## Finding a match for a given volume per atom in crystals that contain iron

This memo tracks a search over 15 crystals that contain iron. Target volume per atom: 12.29 Å³, within 0.20 Å³. Runs use MACE-MPA-0 in MACE 0.3.16, one crystal at a time.

For every candidate, the mean atomic mass is known in advance. It is given below.

```
candidate           mean atomic mass (u)
HfFeNi (Imma)                       97.7
Al3FeCo4 (P4/mmm)                   46.6
MnGaFe (P6_3/mmc)                   60.2
Fe5Ni2Pt3 (P4/mmm)                  98.2
Li4FeCuO4 (P2/m)                    21.1
FeCoNi (P3m1)                       57.8
FeAgAs (P4/nmm)                     79.5
FeNiC2O6 (R-3)                      23.5
FeCo2Ni2Ru (Pc)                     65.4
Fe4Si3Ge (R3)                       47.5
FeNiB2 (Pmc2_1)                     34.0
MnFe7B4 (Cmm2)                      40.8
Fe3Ni4Ir2 (Fmm2)                    87.4
InFeH2O4 (Pm)                       29.6
FeCoB (Fmmm)                        41.9
```

Earlier results for crystals that contain iron show that a higher mean atomic mass mostly goes with a larger volume per atom. This guides the choice.

1. The first run is on Li4FeCuO4. It gives 10.03 Å³.
2. The value falls short. A crystal with a higher mean atomic mass should help. Fe4Si3Ge, at 47.5 u, gives 11.23 Å³.
3. Linear estimate from the last two results: mean atomic mass near 70.8 u. Closest remaining candidate: FeCo2Ni2Ru, at 65.4 u. Result: 11.68 Å³.
4. A linear estimate puts the target at about 89.7 u in mean atomic mass. The nearest candidate left is Fe3Ni4Ir2, with 87.4 u. Result: 12.22 Å³.

This crystal fits the target 12.29 Å³. The search ends here, after four runs.